Which of the crystals of four elements has the shear modulus I was after

I wanted to find, among 14 crystals of four elements, one with a shear modulus of 26 GPa give or take 3 GPa. Each candidate was calculated in turn with SevenNet-0 in SevenNet.

Earlier calculations give the volume per atom of each candidate, listed in the table below.

| candidate | volume per atom (Å³) |
|---|---|
| TaWMoN3 (P3m1) | 10.58 |
| Cd2SeSO8 (Pm) | 13.74 |
| Mg2SiGeO6 (Cm) | 10.86 |
| Al2GaInO6 (R32) | 10.20 |
| Na2CuW2O8 (P-1) | 12.87 |
| K2ZnCdF6 (P4/mmm) | 16.12 |
| Fe2Ni2Pt3Rh (Cmmm) | 13.28 |
| LaGdAs2O8 (I-4m2) | 14.74 |
| ZrTaAlC3 (C2/c) | 11.51 |
| Ti2Pt2SiGe (Pmn2_1) | 15.50 |
| BaMnCoGe2 (Fdd2) | 20.85 |
| GaIn4Sb3As2 (I-4m2) | 32.32 |
| YScGaN3 (Imm2) | 12.18 |
| FeNiPdPt (Pmmm) | 13.55 |

I chose the next candidate using a trend from earlier results: for crystals of four elements, a larger volume per atom mostly means a lower shear modulus. The first run, on BaMnCoGe2, gives 15 GPa. The value is too low, so K2ZnCdF6 is tried next for its smaller volume per atom of 16.12 Å³. It gives 24 GPa. That matches 26 GPa, so this is the crystal I was after, found in two runs.